## Exercise: the share of In replaced by Al that gives In6As5P (Cm) a chosen band gap

Exercise: at which share of In replaced by Al does the band gap of In6As5P (Cm) reach 1.783 eV, within 0.020 eV? Calculations with MS2 in VASP answer this. All crystal structures had first been relaxed with PBE. Only the settings 0, 33.3, 66.7, 83.3 and 100 % can be used for runs.

A first run at 0 % yields 0.000 eV. Too low already at the end setting: this leaves only the settings on one side. Trying 33.3 % next gives 0.781 eV. The last two runs, joined by a straight line, meet the target at about 76 %. At 83.3 %, the nearest setting, the result is 1.780 eV. This lies within the tolerance, so the search ends after three runs.